The task is to find, among 13 crystals that contain sulfur, a crystal with an effective hole mass of 0.504 mₑ, within 0.040 mₑ. We calculate the effective hole mass for one candidate after another, with PBE in CP2K.

The table below summarizes the minimum direct gap of each candidate, taken from earlier calculations.

```
candidate           minimum direct gap (eV)
Li4ZrS3O (Cmc2_1)                      2.66
Pb2SeS (Pmm2)                          0.47
MgHgS2 (R3m)                           0.64
Zn5PbSe3S3 (P3m1)                      1.27
LiGaS2 (R3m)                           1.59
ZnAlInS4 (R3m)                         1.30
Hf4SeS7 (R3m)                          0.58
ZrS2O6 (Pa-3)                          3.33
Zn6Te4SeS (P3)                         0.66
ZnHgS2 (P3m1)                          0.36
MgPbSeS (R3m)                          1.07
CaZnCdS3 (P3m1)                        1.50
MgPb2SeS2 (I4/mmm)                     1.21
```

In earlier results for crystals that contain sulfur, crystals whose minimum direct gap is larger mostly have an effective hole mass that is larger. This gives us a reasonable order in which to try the candidates.

For MgHgS2, the first crystal we calculate, the effective hole mass is 0.250 mₑ. This is too low, so we turn to a crystal with a larger minimum direct gap: MgPbSeS, whose minimum direct gap is 1.07 eV. It gives 0.287 mₑ. Since the value is too low, the next candidate should have a larger minimum direct gap. We take ZnAlInS4, with 1.30 eV, which gives 0.967 mₑ. From a linear estimate based on the last two runs, the target should lie at a minimum direct gap near 1.14 eV. The closest candidate left is MgPb2SeS2, with 1.21 eV. Its result is 0.415 mₑ. We are below the target, and a crystal with a larger minimum direct gap comes next: Zn5PbSe3S3, at 1.27 eV. Its result is 0.477 mₑ. Since this falls within the tolerance, this crystal is the answer, found after five runs.